The question here is at which biaxial strain in the (001) plane the minimum direct gap of AlIn3N4 (Pc) reaches 0.856 eV, within 0.010 eV. Calculations with r2SCAN in GPAW 26.7.0 answer it. Since the calculations can only be done at -1, 0, +1 and +2 %, the question really comes down to which of these settings gets closest.

Starting at 0 %, the value is 0.797 eV.

Since the result falls short and one run says nothing about the direction, the next step is simply a test at +1 %. That gives 0.685 eV.

That step went the wrong way, so the next run is at -1 %, on the other side. It gives 0.854 eV.

Since this is within the tolerance, the search is finished, with three runs in total.

If it helps, this table lists each run from the first to the last.

```
strain (%)	minimum direct gap (eV)
0	0.797
1	0.685
-1	0.854
```